A survey of films with (11-20) faces for a chosen surface energy

Calculations with PBE in the unnamed code are used to identify which of 11 films with (11-20) faces reaches a surface energy of 1.85 J/m², within 0.09 J/m², by taking the candidates one at a time.

Earlier calculations give the mean nearest-neighbour distance of each candidate, and these values are listed in the table below.

| candidate | crystal structure | film | mean nearest-neighbour distance (Å) |
|---|---|---|---|
| Ga3InSb2As2(11-20) | P3m1 | 4.3 Å | 2.5141 |
| CoNiSi3Ge(11-20) | R3m | 5.8 Å | 2.3370 |
| FeCo(11-20) | R-3m | 8.9 Å | 2.4405 |
| Al3NiPt(11-20) | P3m1 | 6.2 Å | 2.4693 |
| Al3As2P(11-20) | P3m1 | 4.0 Å | 2.3633 |
| MgZn2Te3(11-20) | P3m1 | 6.7 Å | 2.6544 |
| CdTe(11-20) | wurtzite | 7.0 Å | 2.8084 |
| HgZnTe2(11-20) | R3m | 11.3 Å | 2.6980 |
| Nb3CN2(11-20) | P-6m2 | 4.5 Å | 2.1057 |
| Zn3CdSe2S2(11-20) | P3m1 | 8.0 Å | 2.3823 |
| SnPbTeS(11-20) | R3m | 6.6 Å | 2.7420 |

Since earlier results for films with (11-20) faces show that a larger mean nearest-neighbour distance mostly goes with a lower surface energy, the mean nearest-neighbour distance of each candidate serves as a guide in choosing which one to try.

Taking Nb3CN2(11-20) first, we obtain 2.77 J/m². Because the last value is too high, the next candidate should have a larger mean nearest-neighbour distance. Al3As2P(11-20), at 2.3633 Å, is chosen and yields 0.60 J/m². Being below the target, the result points toward a smaller mean nearest-neighbour distance, so we calculate CoNiSi3Ge(11-20) (2.3370 Å) and find 1.35 J/m². The results gathered so far, read alongside the rule that steered the search, point to a mean nearest-neighbour distance somewhere between 2.1057 Å and 2.3370 Å for the crystal we are looking for. None of the remaining candidates lies in that range, so the search stops here. Of all the crystals computed, CoNiSi3Ge(11-20) came nearest, at 1.35 J/m².